We are given 13 films that contain strontium and wish to find one whose electron affinity lies within 0.10 eV of 1.86 eV. The electron affinity is computed for a single candidate at a time, with PBE in VASP 6.6.1. It should be borne in mind that the atomic positions and cell shapes come from a prior relaxation with PBEsol. From earlier calculations, the band gap of each candidate is already known, as listed below.

```json
[
  {"candidate": "BaSr4O5(010)", "crystal structure": "Immm", "film": "10.4 Å", "band gap (eV)": 2.3},
  {"candidate": "SrSnS3(010)", "crystal structure": "Pnma", "film": "3.9 Å", "band gap (eV)": 2.6},
  {"candidate": "Sr2PH(11-20)", "crystal structure": "P3m1", "film": "4.4 Å", "band gap (eV)": 1.4},
  {"candidate": "SrPbTe2(110)", "crystal structure": "–", "film": "9 Å, Pb at the surface", "band gap (eV)": 0.8},
  {"candidate": "SrMgS2(001)", "crystal structure": "–", "film": "10 Å, Sr at the surface", "band gap (eV)": 2.0},
  {"candidate": "BaSrF4(110)", "crystal structure": "–", "film": "8 Å, Ba at the surface", "band gap (eV)": 5.3},
  {"candidate": "BaSrBiCl(110)", "crystal structure": "P4/mmm", "film": "13.2 Å", "band gap (eV)": 0.3},
  {"candidate": "SrZnNF(100)", "crystal structure": "P4/nmm", "film": "3.7 Å", "band gap (eV)": 0.9},
  {"candidate": "SrSiN2(010)", "crystal structure": "P2_1/c", "film": "3.6 Å", "band gap (eV)": 1.5},
  {"candidate": "BaSrCl4(101)", "crystal structure": "P4/mmm", "film": "8.2 Å", "band gap (eV)": 5.2},
  {"candidate": "SrMg2Bi2(11-20)", "crystal structure": "P-3m1", "film": "9.6 Å", "band gap (eV)": 0.7},
  {"candidate": "SrF2(111)", "crystal structure": "fluorite", "film": "10.0 Å", "band gap (eV)": 6.4},
  {"candidate": "Sr2ZnWO6(010)", "crystal structure": "P2_1/c", "film": "11.2 Å", "band gap (eV)": 2.2}
]
```

Earlier results for films that contain strontium show that those with a larger band gap mostly have a smaller electron affinity. We use this to guide the choice.

1. Take SrSnS3(010) first. Its calculated electron affinity is 3.88 eV.
2. The result is above the target. The next candidate should have a larger band gap, and SrF2(111), at 6.4 eV, gives 1.26 eV.
3. From a linear estimate, a band gap of about 5.5 eV should hit the target. Of the remaining crystals, BaSrF4(110) is closest at 5.3 eV, and its result is 0.77 eV.
4. With BaSrF4(110) the value has moved the wrong way, which shows that the band gap is not the only factor. We carry on with the search. Since the value is too low, we choose BaSrCl4(101), with a smaller band gap of 5.2 eV, and obtain 1.82 eV.

The answer is BaSrCl4(101), which gives 1.82 eV. This took four runs.